**Search for a prescribed Young's modulus among crystals that contain oxygen**

Which of 10 crystals that contain oxygen has a Young's modulus of 42 GPa, within 8 GPa? We calculate the Young's modulus one candidate at a time with MACE-MPA-0 in MACE.

Earlier calculations give the volume per atom of each candidate:

```
candidate  structure  volume per atom (Å³)
LiAsO3          R-3c                11.700
LaYH2O4          P-1                12.491
Sr2HfNbO6     P4/mmm                13.932
SnO2            Pbcn                12.286
Al3InO6           R3                 9.701
Ca2SnO4         Pbam                13.505
Gd3GaO6           R3                13.925
TiSnO3          Imma                12.395
ScTiAl2O6         R3                 9.775
Sb4PClO4        C2/m                18.995
```

Earlier results show that crystals that contain oxygen with a larger volume per atom mostly have a lower Young's modulus. The selection follows this trend.

1. The first candidate, Al3InO6, gives 277 GPa.
2. The result exceeds the target. Next is Sb4PClO4, with a larger volume per atom of 18.995 Å³, which yields 35 GPa.

This crystal meets the target of 42 GPa, ending the search after two runs.